**Crystals of three elements: looking for a chosen volume per atom**

I look for a volume per atom of 29.981 Å³, within 0.800 Å³, among 11 crystals of three elements. The calculations are done with PET-OMat-S in UPET, one crystal at a time. I already know the mean atomic mass of all candidates. Here it is:

| candidate | structure | mean atomic mass (u) |
|---|---|---|
| Hf3MoSi4 | Pm | 92.97 |
| Na2IBr | P4/mmm | 63.20 |
| TiCdBi2 | R-3m | 144.56 |
| AlCo2Si | P2_1 | 43.23 |
| SnSiO4 | Pmn2_1 | 35.13 |
| LiFeN | P6_3mc | 25.60 |
| Rb2MnS2 | Ibam | 58.00 |
| MgAl2C2 | P-3m1 | 20.46 |
| Cu2ICl | P-4m2 | 72.36 |
| YTiGa | P4/nmm | 68.83 |
| CdCoO2 | P4/mmm | 50.84 |

I rely on a pattern seen earlier for crystals of three elements: those with a higher mean atomic mass mostly show a larger volume per atom. Starting with Na2IBr, I get 31.490 Å³. Since the value lies above the target, I choose a crystal with a lower mean atomic mass. This is CdCoO2 (50.84 u), which gives 12.027 Å³. A linear estimate from the last two runs gives a mean atomic mass of about 62.24 u. The closest candidate still available is Rb2MnS2, at 58.00 u, and it comes out at 30.446 Å³. That meets the target 29.981 Å³ within the tolerance, so the search ends with this crystal.